## Matching a target Young's modulus within a set of crystals that contain titanium

Among 10 crystals that contain titanium, one with a Young's modulus of 288.0 GPa ± 10.0 GPa is sought. Each candidate is calculated in turn, using PET-OMat-S in UPET.

Earlier calculations give the following values of formation energy for the candidates.

```
candidate,formation energy (eV/atom)
TiCo3Ni3W (Pmm2),-0.22
Li2ScTiRh4 (R-3m),-0.61
TiSi4GeN8 (I-4),-0.90
TiFePd (Imma),-0.22
Ti3NbSi2Ge2 (Pmmm),-0.43
TiTa2Nb2WN6 (P-6),-1.05
Ti2PtMo (Heusler),-0.64
HfTi2VSi4 (Pmmm),-0.42
Hf2Ti5N7 (C2/m),-1.78
TiAl4CoNi2 (Pm),-0.31
```

For crystals that contain titanium, earlier results indicate that Young's moduli mostly fall as formation energies rise. Candidates are chosen accordingly. Hf2Ti5N7 is calculated first: 358.3 GPa. Too high. Next is TiTa2Nb2WN6, with the higher formation energy of −1.05 eV/atom, giving 395.0 GPa. Against the rule of thumb, TiTa2Nb2WN6 lies further from the target. So formation energy does not decide alone. The search goes on. A candidate with a higher formation energy should bring the value down. The next one is Li2ScTiRh4, whose formation energy is −0.61 eV/atom, and it gives 138.6 GPa. From a straight line through the last two points, the target corresponds to a formation energy of about −0.87 eV/atom. TiSi4GeN8, at −0.90 eV/atom, comes nearest among those left and yields 289.9 GPa. This crystal matches the target of 288.0 GPa. The search ends after four runs.